The task is to find the share of Ti replaced by Cr at which TiN (rock salt) has a density of 5.72 g/cm³, to within 0.03 g/cm³. Calculations with r2SCAN, performed in VASP, provide the answer. The setup permits calculations at 0, 25, 50, 75 and 100 %, and no other values can be chosen.

At 75 %, the calculation yields 5.86 g/cm³. This is too high. Since a single run does not show in which direction to proceed, a second run is made at 100 %. It gives 5.96 g/cm³. According to a straight line through the last two points, the target lies at roughly 40 %. At 50 %, the nearest available setting, the value is 5.72 g/cm³. With this value the target of 5.72 g/cm³ is met within the tolerance, and the search is finished.